The question here: at what biaxial strain in the (001) plane does the minimum direct gap of Li4NF (I4_1/a) reach 3.67 eV, within 0.02 eV? We answer it with HSE06 calculations in VASP 6.6.1. The geometries come from an earlier relaxation with PBEsol. In this set of calculations, runs are possible at -2.4, -1.2, 0, +1.2 and +2.4 % and nowhere in between.

Starting at 0 %, we obtain 3.60 eV. The value is too low, and one run alone does not show the direction, so we add a run at −2.4 %. Result: 3.76 eV. Going by a straight line through the two latest runs, the target sits at about −1.0 %. We run at −1.2 % and obtain 3.68 eV. That meets the target: at −1.2 %, the value is 3.68 eV, after three runs in total.